Which strain along [001] under uniaxial stress gives the target maximum atomic spin moment in Fe2TeSe (Pmmn)

Aim: find the strain along [001] under uniaxial stress at which Fe2TeSe (Pmmn) has a maximum atomic spin moment of 1.62 μB, within 0.01 μB. Method: PBEsol, run in VASP. No setting other than -2.4, -1.6, -0.8 and 0 % can be run.

At -0.8 %, the first calculation gives 1.58 μB. The value is below the target. With only one run the direction is unclear, so 0 % is tried next, giving 1.61 μB. That meets the target of 1.62 μB within the tolerance, so no further runs are needed.